## Setting the in-plane stress of LiF (wurtzite) by adjusting the biaxial strain in the (11-20) plane

This section determines the biaxial strain in the (11-20) plane for which LiF (wurtzite) attains an in-plane stress of −0.4 GPa, to within 0.1 GPa, using CHGNet 0.3.0 calculations in the chgnet package. It should be kept in mind that the runs are restricted to the settings -2, -1, +1 and +2 %.

At +1 %, the first run gives a value of 0.5 GPa. So far the value is too high. Since more stretching needs more tensile stress, the next setting should lie on the side that corrects this, and −1 % was chosen. It gave −0.4 GPa. With this result the target of −0.4 GPa is met within the tolerance, and the search ends.